The target is a minimum direct gap of 2.37 eV for TaNbO5 (C2/m), with a tolerance of 0.01 eV. The pressure is varied, and each setting is calculated with r2SCAN in the unnamed code. All structures come from an earlier relaxation with PBEsol. Only the values 0, 1.5, 3 and 6 GPa can be sampled in the calculations.

The starting point is 0 GPa. It gives 2.32 eV. Run one used the outermost setting, and the value came out too low. The remaining settings are all on one side. The search moved to 1.5 GPa. This run gave 2.35 eV. A straight line through the last two runs reaches the target at about 2.5 GPa. The nearest available setting is 3 GPa, which gives 2.37 eV. The result is within the tolerance, so the search stops. In total we made three runs.